Picking a crystal by transverse speed of sound among crystals of space group C2/m

Here's a search through 10 crystals of space group C2/m for a transverse speed of sound of 3.26 km/s (tolerance 0.10 km/s). Each transverse speed of sound is a MACE-MPA-0 calculation in MACE, done one candidate at a time.

Earlier calculations give the following mean nearest-neighbour distance for the candidates:

| candidate | mean nearest-neighbour distance (Å) |
|---|---|
| ScGa4In3O12 | 2.01 |
| Mg4SiSnO8 | 1.92 |
| FeCo2Ni2 | 2.48 |
| Ti2TaNbO8 | 2.01 |
| YAl4N5 | 2.02 |
| ZrTa5N6 | 2.15 |
| Pb2SeS | 3.04 |
| CoPd5 | 2.74 |
| TiRu3O8 | 1.97 |
| SrRuO3 | 2.16 |

For crystals of space group C2/m, earlier results suggest that those with a larger mean nearest-neighbour distance mostly have a lower transverse speed of sound. That helps narrow down which candidate to try.

Starting with ScGa4In3O12, the calculated transverse speed of sound is 3.42 km/s. That's above the target. Next is YAl4N5, whose mean nearest-neighbour distance is larger at 2.02 Å, and it gives 4.84 km/s. YAl4N5 went in the opposite direction to what the mean nearest-neighbour distance suggested, so the mean nearest-neighbour distance is only a rough guide. Since the result is above the target, I picked a crystal with a larger mean nearest-neighbour distance, FeCo2Ni2 with 2.48 Å, and got 3.18 km/s. It's within the tolerance, so this is the one. Total: three runs.